One candidate at a time, PBEsol calculations in Quantum ESPRESSO are used to find which of 14 crystals that contain magnesium reaches a minimum direct gap of 1.031 eV, to within 0.090 eV.

For reference, the formation energy of each candidate, known from previous calculations, is tabulated here.

```
candidate,formation energy (eV/atom)
MgSe (wurtzite),-1.216
Mg2Zn3Cd3O8 (Pm),-1.564
CaMgSc4Se8 (F-43m),-1.635
Mg2GaAgSe4 (I-42m),-0.805
Mg3ZnO4 (Pm-3m),-2.436
MgCd2HgS4 (I-42m),-0.711
Mg3CdTe4 (Cm),-0.706
MgCd2F6 (P-3m1),-2.563
MgAlSe2I (P2/m),-0.738
MgZnTeSe (R3m),-0.778
MgSiAsP (I2_12_12_1),-0.347
MgCdGe2P4 (I-4),-0.198
Mg5TeSeS3 (Imm2),-1.235
MgSe (zinc blende),-1.210
```

Among crystals that contain magnesium, earlier results indicate that a higher formation energy mostly goes with a smaller minimum direct gap. The choice of candidates was guided by this.

First run, CaMgSc4Se8: minimum direct gap 1.429 eV. Above target, hence a candidate with a higher formation energy: Mg5TeSeS3 (formation energy -1.235 eV/atom) gives 1.940 eV. The result for Mg5TeSeS3 moved away from the target, against the rule of thumb. The formation energy is therefore not all that counts. The search is continued. Since the result is too high, MgCd2HgS4 follows, its formation energy being higher at -0.711 eV/atom. It gives 1.088 eV. This result meets the target of 1.031 eV, so the crystal sought has been found, after three runs.